Reaching a set volume per atom in MgHgS2 (R3m) by varying the biaxial strain in the (0001) plane

Which biaxial strain in the (0001) plane puts the volume per atom of MgHgS2 (R3m) at 23.352 Å³, within 0.050 Å³? Calculations with PBEsol in Quantum ESPRESSO 7.5 settle it. Runs are only available at -3.6, -2.4, -1.2 and 0 %.

I started at 0 % and got 23.941 Å³. So far the result is too high. Because stretching a crystal usually gives it more volume, the setting moves to -2.4 %, which gives 23.335 Å³. This is within the tolerance, and the search is done.